Runs with PBEsol in the unnamed code are used to find a crystal with a volume per atom of 23.4 Å³, within 0.6 Å³. There are 12 crystals of space group C2 to choose from, and they are calculated one at a time.

The candidates and their known mean atomic mass are listed below.

<table>
<tr><th>candidate</th><th>mean atomic mass (u)</th></tr>
<tr><td>Co6AsP</td><td>57.44</td></tr>
<tr><td>Li4HfCO6</td><td>26.19</td></tr>
<tr><td>Ga2Ag2TeSe3</td><td>89.96</td></tr>
<tr><td>Ti4Ni3Si3Ge2</td><td>49.76</td></tr>
<tr><td>AuPdSn6Bi2</td><td>143.36</td></tr>
<tr><td>LuScGe2O7</td><td>43.38</td></tr>
<tr><td>Si5Ge6Sn</td><td>57.91</td></tr>
<tr><td>YScTa2O8</td><td>51.98</td></tr>
<tr><td>Mg2Si2AsP3</td><td>34.08</td></tr>
<tr><td>Al3InSb2As2</td><td>73.64</td></tr>
<tr><td>Zn2Si2As3P</td><td>55.33</td></tr>
<tr><td>Al3Ga2Sb5</td><td>82.92</td></tr>
</table>

For crystals of space group C2, earlier results link mean atomic mass and volume per atom. A higher value of one mostly comes with a higher value of the other. The choice of candidates follows this. The first run is for Al3InSb2As2. It gives 27.0 Å³. The value is above the target. The next candidate should have a lower mean atomic mass. Co6AsP has 57.44 u, and it gives 10.9 Å³. A linear estimate from the last two results gives a mean atomic mass of about 70.02 u. The closest remaining candidate is Si5Ge6Sn, with 57.91 u. Its result is 22.3 Å³. The search ends without a match. The results so far place the wanted mean atomic mass between 57.91 u and 73.64 u. None of the untried candidates has a mean atomic mass in that range. The closest result is that of Si5Ge6Sn, at 22.3 Å³. The search used three runs in total.